### Adjustment of the distance to the site's neighbours of Ag2O3 (Fdd2) by variation of the share of Ag replaced by In

Sought is the share of Ag replaced by In at which Ag2O3 (Fdd2) has a distance to the site's neighbours of 2.217 Å (within 0.010 Å). Calculations with HSE06 in the unnamed code are used for this. The runs are restricted to 0, 8.33, 12.5 and 25 %.

A starting run at 8.33 % yields 2.143 Å.

The value is too low. Since the direction is not yet known, 25 % is tried next, and 2.213 Å is obtained. With this, the target of 2.217 Å is met within the tolerance, and the search is ended.